**The minimum direct gap of Ga3InO6 (R3) as a function of biaxial strain in the (0001) plane**

The aim is to find the biaxial strain in the (0001) plane that brings the minimum direct gap of Ga3InO6 (R3) to 1.989 eV, within 0.030 eV. Each run is a WC calculation in SIESTA 5.4.2. The structures used here come from an earlier relaxation with LDA. For reference, the available settings are -1.5, 0, +1.5 and +3 %, and no others.

The search starts at −1.5 %, with a result of 2.593 eV. A value above the target at the outermost setting leaves settings on one side only. The next, 0 %, yields 2.477 eV. The last step went the right way but not far enough, so the next run is at +1.5 %, further on. It gives 2.299 eV. The last two points define a straight line that meets the target at about +4.1 %. At +3 %, the closest available setting, the value is 2.000 eV. With this, the target of 1.989 eV is reached within the tolerance, and no further runs are needed.